For ZrSi2GeO8 (C2), the biaxial strain in the (100) plane is to be found at which the volume per atom comes to 14.85 Å³, with a tolerance of 0.06 Å³. The runs are done with rigid-ion Morse in LAMMPS. The runs are restricted to -4.5, -3, -1.5 and 0 %.

The search is started at 0 %, where 16.11 Å³ results.

It is known that stretching a crystal usually gives it more volume. With the current value too high, the search was therefore moved to -3 %, which gave 15.22 Å³.

From a straight line through the last two results, the target is expected near -4.2 %. The run is made at -4.5 % and gives 14.85 Å³.

With this, the target of 14.85 Å³ is met within the tolerance, and the search is ended.